Using SevenNet-l3i5 in SevenNet 0.13.0, the shear modulus is calculated for candidates from 10 crystals of space group C2 in turn until one lies within 4.0 GPa of 110.5 GPa.

The following values of the volume per atom come from earlier calculations on the candidates.

| candidate | volume per atom (Å³) |
|---|---|
| YSc4AlN6 | 11.69 |
| Al7As4P3 | 22.20 |
| HfNbCN | 11.70 |
| Ga2CuAgTe2S2 | 24.98 |
| In4SeS5 | 23.54 |
| V2MnCuO7 | 13.18 |
| LaScNb2O8 | 12.84 |
| Nb4AsP3 | 16.56 |
| TaNb5Al4Mo6 | 16.50 |
| YSc4InN6 | 12.38 |

The candidates are crystals of space group C2. For such crystals of space group C2, earlier results link a larger volume per atom with a lower shear modulus in most cases. The choice relies on this link.

The search starts with YSc4AlN6, which gives 124.7 GPa.

Above target. Next is V2MnCuO7, chosen for its larger volume per atom (13.18 Å³), with the result 23.1 GPa.

Fitting a straight line to the last two points gives a target volume per atom near 11.90 Å³. HfNbCN, with 11.70 Å³, is the nearest candidate left and gives 132.3 GPa.

On a linear estimate, the target corresponds to a volume per atom of about 12.00 Å³. Among the candidates not yet tried, YSc4InN6 is closest with 12.38 Å³. Its result is 108.7 GPa.

The calculation for YSc4InN6 gives 108.7 GPa, which meets the target of 110.5 GPa after four runs.